### Biaxial strain in its plane needed to reach a target film height in ZrHfSe4 (single layer)

For ZrHfSe4 (single layer), the question is which biaxial strain in its plane gives a film height of 3.06 Å, within 0.01 Å. Calculations with PBE, run in VASP 6.6.1, are used to answer it. Calculations are available only at the following settings: 0, +1, +2 and +3 %.

Run one is made at +1 %. It gives 3.13 Å.

That lies too high. To learn which way the value moves, a second run is made at +2 %. It gives 3.09 Å.

A linear estimate from the last two results puts the target near +2.7 %. We run the closest available setting, +3 %, and obtain 3.06 Å.

The value is within the tolerance, which completes the search after three runs.